This section determines the pressure required for BaTiO3 (cubic perovskite) to reach a mean nearest-neighbour distance of 2.1575 Å within 0.0009 Å. All runs were performed in Quantum ESPRESSO at the PBE level. Only the settings 0, 1.5, 3 and 4.5 GPa can be used for the runs.

The search was started at 0 GPa, where a value of 2.1767 Å was obtained. As the result is too high and pressure usually brings the atoms closer together, the search was moved accordingly. With 3 GPa, 2.1639 Å was obtained. A linear estimate from the last two results places the target near 4.5 GPa. The closest available setting is 4.5 GPa, which gave 2.1580 Å. This is within the tolerance of the target, and the search was ended after three runs.